The question is which pressure gives Gd2GaAu2P (P-6m2) a volume per atom of 21.1 Å³, to within 0.1 Å³. I answered it with PET-OMat-S calculations in UPET. Runs are only available at 0, 2, 4, 6 and 8 GPa.

The first run, at 6 GPa, gives 20.1 Å³. So far the result is too low. Because pressure lowers the volume per atom, the setting moves to 2 GPa, which gives 21.1 Å³. That meets the target of 21.1 Å³ within the tolerance, so no further runs are needed.